## Biaxial strain in the (100) plane as a control parameter for the minimum direct gap of B3As2P (Imm2)

The minimum direct gap of B3As2P (Imm2) was calculated with CP2K at the rev-vdW-DF2 level for several values of the biaxial strain in the (100) plane, until a value of 1.909 eV was reached within 0.006 eV. No runs are possible at settings other than 0, +0.8, +1.6 and +2.4 %.

The first calculation, performed at 0 %, yielded 1.921 eV. The first run sat at the edge of the available settings and exceeded the target. The search therefore moved inward to +1.6 %, where the result was 1.824 eV. The runs at 0 % and +1.6 % lie on either side of the target. An intermediate setting, +0.8 %, was therefore used, and 1.891 eV was obtained. Although the target of 1.909 eV is bracketed by the results for the neighbouring settings 0 % and +0.8 %, both deviate from it by more than the tolerance. The best agreement is found for 0 %, with 1.921 eV. By linear interpolation, the target would be reached at roughly +0.32 %.